### Finding a target formation energy among crystals of three elements

Question: which of 14 crystals of three elements reaches a formation energy of -0.736 eV/atom, within 0.090 eV/atom? Candidates are taken one by one and calculated with PBEsol in VASP.

The table below collects the mean nearest-neighbour distance for every candidate, as found in earlier calculations.

```
candidate              mean nearest-neighbour distance (Å)
B4P3N (P-43m)                                       1.7812
Zn3TeS2 (I-4m2)                                     2.3912
Zr6CN5 (P2/m)                                       2.2771
Zr3Ti2Ge3 (P6_3/mcm)                                2.7076
TmNiAs (half-Heusler)                               2.5946
Lu4S3O3 (Pm)                                        2.3222
Cs3P2Cl9 (P-3m1)                                    2.5926
TaNb3Se8 (P2/m)                                     2.5486
NaNiTe2 (C2/c)                                      2.6598
Na3CoF6 (Fm-3m)                                     2.1175
NbZn2Fe (P4/mmm)                                    2.6097
In4SbAs3 (Amm2)                                     2.6598
SrZnSi (P6_3/mmc)                                   2.7371
GeSnTe2 (R-3m)                                      3.0128
```

To choose among the candidates, we use what earlier results show for crystals of three elements: a larger mean nearest-neighbour distance mostly comes with a higher formation energy. Candidate 1 is SrZnSi. The calculation gives -0.452 eV/atom. Too high, so a smaller mean nearest-neighbour distance is wanted next. NaNiTe2, with 2.6598 Å, gives -0.331 eV/atom. The calculation for NaNiTe2 moved away from the target. The mean nearest-neighbour distance does not decide everything, and the search continues from here. Since the value lies above the target, we take Cs3P2Cl9, whose mean nearest-neighbour distance is smaller at 2.5926 Å. Its result is -1.317 eV/atom. The value falls short, so the next choice is NbZn2Fe, with a larger mean nearest-neighbour distance of 2.6097 Å. It comes out at 0.002 eV/atom. That is above the target, so the next candidate has a smaller mean nearest-neighbour distance: TmNiAs, at 2.5946 Å. It gives -0.777 eV/atom. This crystal is the one that was looked for, so the search stops here.